### In search of the right thickness of a film with (010) faces: the electron affinity of InCdAgSe3 (Cm)

Using HSE12s in VASP, I looked for the thickness of a film with (010) faces at which the electron affinity of InCdAgSe3 (Cm) equals 4.27 eV to within 0.03 eV. I used crystal structures that had already been relaxed with HSE06. Only the following settings could be computed: 4.3, 6.4, 8.5 and 10.7 Å.

The first calculation, at 4.3 Å, comes out at 3.70 eV. Because I had started at an extreme setting and fallen short, there was only one direction left to go. I moved to 6.4 Å and obtained 4.08 eV. I moved the right way but fell short, so next came 8.5 Å, which gives 4.17 eV. The direction was right, the distance too short. At 10.7 Å, further on, I get 4.29 eV. This falls within the tolerance, and I stopped there.